The aim is to identify the biaxial strain in the (001) plane for which GaAlN2 (P-4m2) exhibits a band gap of 2.87 eV within 0.01 eV. The calculations employ PBE as implemented in GPAW 26.7.0. The crystal structures entering these calculations had been optimized with PBEsol. Calculations could be carried out only at -1, -0.5, 0, +0.5 and +1 %.

A first calculation is made at +0.5 %, giving 2.90 eV. The first value is above the target, and a single point cannot show the trend. A run at 0 % therefore follows, giving 2.92 eV.

The straight line through the preceding two runs meets the target at roughly +1.25 %. At the nearest available setting, +1 %, the result is 2.87 eV. This falls within the tolerance, and the search is accordingly concluded.